Searching crystals that contain oxygen for a chosen density

The search covers 13 crystals that contain oxygen. Its aim is a density of 4.66 g/cm³, within 0.20 g/cm³. Each step is one calculation with BLYP in the unnamed code.

For each candidate, the mean atomic mass is known in advance:

| candidate | structure | mean atomic mass (u) |
|---|---|---|
| LaAgO2 | P6_3/mmc | 69.69 |
| BPO4 | I-4 | 17.63 |
| ZrHf3O8 | P-42m | 62.89 |
| KTaO3 | cubic perovskite | 53.61 |
| Sr2HfTiO6 | P4/mmm | 49.76 |
| ZrO2 | I4_1/amd | 41.07 |
| Zn3CdO4 | Pm | 46.57 |
| Ba2ZrTiO6 | Fm-3m | 50.97 |
| AlPO4 | I-4 | 20.33 |
| KLiTa2O6 | Fm-3m | 50.39 |
| MgSiO3 | R-3 | 20.08 |
| GaPO4 | I-4 | 27.45 |
| Ca2ZrTiO6 | I4/m | 31.52 |

The choice of candidate follows a rule for crystals that contain oxygen. In earlier results, a higher mean atomic mass mostly came with a higher density.

1. The search starts with Ba2ZrTiO6. The result is 5.87 g/cm³.
2. This is above the target. The next candidate should have a lower mean atomic mass. The choice is ZrO2 (41.07 u), which gives 4.57 g/cm³.

This crystal is the one that was looked for.